Problem: which of 9 crystals of three elements has a Fermi velocity of 5.931 ×10⁵ m/s, within 0.100 ×10⁵ m/s? The Fermi velocity is calculated with LDA in FLEUR MaX-R8.1, one candidate at a time. The geometries come from an earlier relaxation with PBE+D3(BJ).

For each candidate, the mean atomic mass is already available:

```
candidate      mean atomic mass (u)
ZrTeSe (P3m1)                    99
TiSeS (P3m1)                     53
VGaGe2 (R3m)                     66
GaAuO2 (P4mm)                    75
TiTeSe (P3m1)                    85
AuSbS2 (P4mm)                    96
HfTeSe (P3m1)                   128
PdTeSe (P3m1)                   104
TaSbF (P3m1)                    107
```

In earlier results for crystals of three elements, the mean atomic mass and the Fermi velocity mostly rise together: a higher mean atomic mass, a higher Fermi velocity. This trend guides the search among the candidates.

The search begins with TiSeS, which gives 3.708 ×10⁵ m/s.

To raise the result, GaAuO2 is taken next, with a higher mean atomic mass of 75 u. It gives 2.253 ×10⁵ m/s.

Contrary to the rule of thumb, GaAuO2 lies further from the target. Hence the mean atomic mass does not decide alone, and the search goes on. To raise the result, TaSbF is taken next, with a higher mean atomic mass of 107 u. It gives 5.918 ×10⁵ m/s.

The result is within the tolerance, so this is the crystal that was looked for.